For InP (zinc blende), the thickness of a film with (110) faces giving a minimum direct gap of 1.33 eV within 0.05 eV is sought through PBEsol+D3(BJ) calculations in PySCF 2.15.1. The structures used here come from relaxations with PBEsol. Runs are available at 4.2, 8.3, 12.5 and 16.6 Å and at no intermediate values.

Starting from 16.6 Å, the result is 0.96 eV. An initial calculation at the limit of the range gave a value below the target. Only settings in one direction are therefore left, and 12.5 Å follows with 1.08 eV. Still short of the target after a step in the right direction, the search continues at 4.2 Å, yielding 1.91 eV. The target lies between the results at 4.2 Å and 12.5 Å, so 8.3 Å is next. It gives 1.30 eV. Since this matches the target of 1.33 eV within the tolerance, no further runs are needed.